## Matching a wanted volume per atom with one of the crystals that contain gallium

To find which of 11 crystals that contain gallium has a volume per atom of 14.03 Å³, within 0.70 Å³, we run PBE calculations in VASP on one candidate at a time.

Here are the candidates with their known mean atomic mass:

\begin{tabular}{lrr}
\hline
candidate & structure & mean atomic mass (u) \\
\hline
Al2Ga3Sb5 & I-4m2 & 87.2 \\
GaW2 & I4/mmm & 145.8 \\
GaP2 & P3m1 & 43.9 \\
Ga2SnO & P3m1 & 68.5 \\
Sc2GaS & P-4m2 & 47.9 \\
GaAgI3 & R3m & 111.7 \\
Ga3O4 & Fd-3m & 39.0 \\
MgGa2O2 & P-3m1 & 39.1 \\
GaP2 & P6\_3/mmc & 43.9 \\
AlGa2N3 & P1 & 34.7 \\
Al2GaSb3 & P6/mmm & 81.5 \\
\hline
\end{tabular}

For crystals that contain gallium, earlier results suggest that the volume per atom is mostly larger when the mean atomic mass is higher. We let this guide the search.

The calculation for GaP2 (P3m1), the first candidate, gives 21.95 Å³. To come down, we choose AlGa2N3, whose mean atomic mass is lower, at 34.7 u. Its result is 11.37 Å³. Fitting a straight line to the last two points suggests a mean atomic mass of about 37.0 u. The candidate closest to that is Ga3O4 (39.0 u): 11.50 Å³. That is too low, so the next crystal should have a higher mean atomic mass: MgGa2O2, with 39.1 u. It gives 14.49 Å³. This crystal meets the target within the tolerance, and the search ends after four runs.